**Searching crystals of space group Pm for a wanted Young's modulus**

I looked for a Young's modulus of 42 GPa, within 2 GPa, among 14 crystals of space group Pm. Each candidate was calculated in turn, using PBE+D3(BJ) in VASP.

Here is the formation energy of each candidate from earlier calculations.

```
candidate   formation energy (eV/atom)
ZnSn5O6                        -1.2999
TaReS4                         -1.0088
ZrTiS6                         -1.2459
Mo4TeSe7                       -0.6196
GeSnSe2S2                      -0.3120
Al4Se3S                        -0.7154
Sb4TeSe3S2                     -0.2713
GaInSe2                        -0.4931
ZrHfSe3S                       -1.4215
W3MoTe2S6                      -0.7212
Al4Te2SeS                      -0.5066
GaIn3TeSe3                     -0.4158
HfPtSe2S2                      -0.8928
Ga4Se3S                        -0.5933
```

The choice follows a trend seen for crystals of space group Pm: where the formation energy is higher, the Young's modulus is mostly lower.

First up was Ga4Se3S. The result was 49 GPa. The value was too high, so the next candidate needed a higher formation energy. GaInSe2 has -0.4931 eV/atom. Its result was 43 GPa. The answer is GaInSe2, with 43 GPa. I needed two runs in total.